## Adjusting biaxial strain in the (010) plane to reach a chosen band gap in Li3PO4 (Pnma)

Goal: a band gap of 6.781 eV (tolerance 0.010 eV) for Li3PO4 (Pnma), by adjusting the biaxial strain in the (010) plane. Method: r2SCAN+D3(BJ)-ATM in the unnamed code. My runs are restricted to a fixed set of settings, namely 0, +1, +2 and +3 %.

Starting point: +2 %, result 6.598 eV.

The value is below the target. To find the direction, I tried +1 %, which gave 6.700 eV.

The linear estimate from the two latest runs is +0.2 %. Taking the nearest setting, 0 %, I obtained 6.787 eV.

The result lies within the tolerance of the target, so no further runs are needed.